The question is which pressure gives TaNbO5 (Pm) a minimum direct gap of 3.027 eV, within 0.030 eV. It is answered by calculations with r2SCAN, carried out in VASP 6.6.1. Calculations are available only at the following settings: 0, 2.5, 5 and 10 GPa.

A first calculation at 10 GPa gives 3.497 eV.

With the first value too high at an end of the available range, all remaining settings lie on one side of it. Next comes 2.5 GPa, at which the result is 2.948 eV.

The target lies between the results at 2.5 GPa and 10 GPa, so the next run is at 5 GPa, between the two. It gives 3.120 eV.

The target of 3.027 eV is bracketed by the neighbouring settings 2.5 GPa and 5 GPa, but neither result lies within the tolerance. The closest is 2.5 GPa, which gives 2.948 eV. A linear interpolation between the two results suggests that the target would be reached at around 3.6 GPa. No setting is therefore selected.

For reference, the runs described above are tabulated here in the order in which they were performed.

```
pressure (GPa)  minimum direct gap (eV)
10                                3.497
2.5                               2.948
5                                 3.120
```